Target: a density of 6.08 g/cm³ for Zr3TiO8 (P-4m2), within 0.01 g/cm³. Parameter: pressure. Method: PBEsol in Quantum ESPRESSO 7.5. Settings other than 0, 2.5, 5, 7.5 and 10 GPa cannot be run.

At 2.5 GPa, the calculated value is 5.88 g/cm³. Given that the present value is too low and that pressure raises the density, the appropriate next setting is 7.5 GPa. It gives 6.02 g/cm³. A straight line through the last two runs reaches the target at about 9.6 GPa. The nearest available setting is 10 GPa, which gives 6.09 g/cm³. This is within the tolerance, and the search ends.